The aim is to locate the biaxial strain in the (100) plane for which the density of Mg2AlCuSe4 (I-42m) comes to 3.96 g/cm³ within 0.01 g/cm³, using HSE06 in the unnamed code. Keep in mind that the available settings are limited to -3, -1.5, 0, +1.5 and +3 %.

A first calculation at +3 % comes out at 3.84 g/cm³.

Because stretching a crystal usually lowers its density, a result that is too low points toward 0 %. Running that setting gives 3.91 g/cm³.

A linear estimate from the last two results points to roughly −2.1 %. Running at −1.5 %, the nearest setting to that, gives 3.96 g/cm³.

This is close enough to the target of 3.96 g/cm³, and the search ends after three runs.